# Selection of a crystal with a given effective electron mass from crystals of three elements

Among 10 crystals of three elements, a crystal with an effective electron mass of 0.19 mₑ (tolerance 0.04 mₑ) is sought. Candidates are calculated one after the other with PW91 using Quantum ESPRESSO 7.5.

In the following table, the band gap known from earlier calculations is shown for each candidate.

| candidate | structure | band gap (eV) |
|---|---|---|
| Al2SbP | P-4m2 | 0.647 |
| MgSiAs2 | I-42d | 1.269 |
| MgSnAs2 | I-42d | 0.374 |
| VCu3Se4 | P-43m | 0.823 |
| InBN2 | P3m1 | 0.798 |
| BaLiBi | P-6m2 | 0.400 |
| ScAlN2 | R-3m | 0.834 |
| NbCu3Se4 | P-43m | 1.366 |
| Zn3SeS2 | P3m1 | 1.408 |
| Ga2AsP | P-4m2 | 0.773 |

Earlier results for crystals of three elements show that a larger band gap mostly goes with a larger effective electron mass. This is used to guide the choice of candidates.

The first candidate is NbCu3Se4, and its effective electron mass comes out as 1.10 mₑ. As the value lies above the target, Al2SbP is selected, having a smaller band gap of 0.647 eV. It gives 0.19 mₑ. The search is ended here, since this crystal is the one sought. It was found after two runs.